Selection from single layers by electron affinity

To identify which of 14 single layers reaches an electron affinity of 4.7 eV within 0.2 eV, the electron affinity is calculated candidate by candidate with WC as implemented in GPAW. Values of the band gap are available from earlier calculations for all candidates and are collected in the table below.

```
candidate    band gap (eV)
Tl2O                 0.696
PdS2                 1.275
Tl2Se                1.042
BN                   4.671
TiSnS4               0.000
K2O                  0.658
MnBi2Te2Se2          0.392
Cs2O                 0.856
ZrSe3                0.164
HfSnS4               0.245
HfPtS4               0.807
ZrPtSnSe6            0.692
Ga6TeSe3S2           2.196
MnSb2Te2Se2          0.190
```

In earlier results for single layers, crystals with a larger band gap were mostly found to have a smaller electron affinity, and this was taken into account in choosing the next candidate. The first crystal examined is BN, and its electron affinity is 1.2 eV. To raise the result, a crystal with a smaller band gap is selected: Ga6TeSe3S2 (2.196 eV). Its calculation yields 3.6 eV. Linear estimation based on the previous two results points to a band gap of about 1.062 eV. Accordingly, Tl2Se, with 1.042 eV, is calculated next, giving 3.3 eV. Contrary to expectation, the calculation of Tl2Se moves the result away from the target. The band gap is thus not all that counts, and the search is continued. To raise the result, a crystal with a smaller band gap is selected: ZrSe3 (0.164 eV). Its calculation yields 5.0 eV. A straight line through the last two results places the target at a band gap of about 0.319 eV. Of the remaining candidates, MnBi2Te2Se2 comes nearest (0.392 eV) and gives 4.6 eV. This crystal meets the target within the tolerance and is thus the one being looked for.